Locating the strain along [010] under uniaxial stress that yields a desired transverse strain for AlGa2As3 (Imm2)

At which strain along [010] under uniaxial stress does the transverse strain of AlGa2As3 (Imm2) reach -0.207 %, within 0.040 %? We answer this with GFN1-xTB calculations in tblite. The accessible settings are restricted to -1.6, -0.8, +0.8 and +1.6 %.

At +1.6 %, the initial calculation yields -0.446 %. +0.8 % is chosen next because the value is too low and a crystal that is stretched in one direction usually shrinks across it. This run gives -0.227 %. This meets the target: at +0.8 %, the result is -0.227 %, after two runs.